The question is which strain along [010] under uniaxial stress brings the uniaxial stress of NbRh (Pmma) to -3.4 GPa, within 0.6 GPa. Each run uses r2SCAN in VASP. The search is limited to runs at -2, -1, +1 and +2 %.

Starting at +1 % gives 2.9 GPa. The current value is too high. As more stretching needs more tensile stress, the search steps to -1 % and obtains -3.4 GPa. The result lies within tolerance, and the search is complete after two runs.